Runs with HSE06 in the unnamed plane-wave code were carried out on SrW2O6 (C2/m) to find the thickness of a film with (010) faces that gives a band gap of 2.60 eV, within 0.02 eV. For this question, results can be obtained at 4.4, 8.8, 13.2 and 17.6 Å only.

A first run was made at 4.4 Å, giving 3.76 eV. The first run was made at an end of the available range, and the value obtained was too high. Only settings on one side therefore remain, and 13.2 Å is used next. A value of 2.65 eV is obtained.

Since the last step moved in the right direction but fell short, a run further on, at 17.6 Å, was made and gave 2.60 eV. With 2.60 eV at 17.6 Å, the target is reached within the tolerance after three runs.